# Finding the strain along [110] under uniaxial stress at which SiO2 (rutile) has the desired static permittivity

The aim is to find the strain along [110] under uniaxial stress at which the static permittivity of SiO2 (rutile) comes to 11.4, within 0.1. Calculations with PBE in the unnamed code are used for this. Runs can be carried out at the following settings only: -1.2, 0, +1.2 and +2.4 %.

A first run is made at 0 %. It gives 11.8. Since the result lies above the target and the direction is not yet known, a second run is made at +1.2 %, giving 12.6. Going the other way, to -1.2 %, gives 11.4. Since this is within the tolerance, the search is closed, having taken three runs in total.